# Selecting among crystals that contain indium by formation energy

The aim was to identify which of 12 crystals that contain indium had a formation energy of −0.3089 eV/atom within 0.0300 eV/atom. Candidates were calculated one after the other with r2SCAN+D4 in the unnamed code.

For all candidates, the mean atomic mass was available beforehand and is listed below.

```json
[
  {"candidate": "InCuCl4 (P2/m)", "mean atomic mass (u)": 53.36},
  {"candidate": "In4SbAs3 (P-43m)", "mean atomic mass (u)": 100.73},
  {"candidate": "Ga2In2Se3S (P3m1)", "mean atomic mass (u)": 79.76},
  {"candidate": "In4Se3S (Pm)", "mean atomic mass (u)": 91.03},
  {"candidate": "In3AsP2 (I-4m2)", "mean atomic mass (u)": 80.22},
  {"candidate": "In3Sb2As (I-4m2)", "mean atomic mass (u)": 110.48},
  {"candidate": "GaIn2P3 (P3m1)", "mean atomic mass (u)": 65.38},
  {"candidate": "GaIn3As4 (Pmm2)", "mean atomic mass (u)": 89.23},
  {"candidate": "GaIn2Sb2P (P3m1)", "mean atomic mass (u)": 95.64},
  {"candidate": "La2AlInO6 (R-3)", "mean atomic mass (u)": 51.56},
  {"candidate": "Al2InSb2As (Cm)", "mean atomic mass (u)": 81.20},
  {"candidate": "GaIn2As3 (P3m1)", "mean atomic mass (u)": 87.35}
]
```

Earlier results for crystals that contain indium showed that those with a higher mean atomic mass mostly had a higher formation energy. This trend guided the choice of candidates.

The search started with GaIn2As3 and obtained −0.3704 eV/atom. The result fell short of the target, so a candidate with a higher mean atomic mass was calculated next. For GaIn3As4, with 89.23 u, the result was −0.3772 eV/atom. The calculation for GaIn3As4 departed from the rule of thumb and moved the result away from the target, showing that more than the mean atomic mass mattered. We continued the search. As the result was too low, In4Se3S followed, with a higher mean atomic mass of 91.03 u. It gave −0.6907 eV/atom. Contrary to the guiding tendency, the result for In4Se3S moved away from the target. Factors other than the mean atomic mass evidently played a role, and the search continued. As the result was too low, In4SbAs3 followed, with a higher mean atomic mass of 100.73 u. It gave −0.3159 eV/atom. This value fell within the tolerance, so the crystal was accepted and the search was concluded.